I want to find, among 11 crystals that contain hydrogen, one with an electronic permittivity of 3.012, within 0.100. I compute the candidates one after another with LDA in Quantum ESPRESSO 7.5.

The table below lists the band gap of each candidate, taken from earlier calculations.

```
candidate	band gap (eV)
BaHF (half-Heusler)	3.40
CsKH2F4 (I422)	6.29
H4NF (P6_3mc)	6.02
MgHF (half-Heusler)	4.09
KHF2 (I4/mcm)	7.23
CsSrH3 (cubic perovskite)	2.30
Li4H3I (Pm-3m)	3.43
BaHI (P4/nmm)	2.25
LiHO (P4/nmm)	4.23
Li4HI3 (Pm-3m)	3.36
SrHF (half-Heusler)	4.24
```

I guide the choice by a trend seen in earlier results for crystals that contain hydrogen: those with a larger band gap mostly have a lower electronic permittivity.

Run 1: Li4HI3, with an electronic permittivity of 4.447. The value is above the target. I move to H4NF, whose band gap is larger (6.02 eV), and obtain 1.850. Drawing a straight line through the last two results gives a band gap of about 4.83 eV for the target. Of those left, SrHF is closest, at 4.24 eV. The result is 2.887. I estimate with a straight line through the last two results that the target lies at a band gap of about 4.03 eV. The nearest remaining candidate, MgHF (4.09 eV), gives 3.010. With this crystal the target is met, and I end the search after four runs.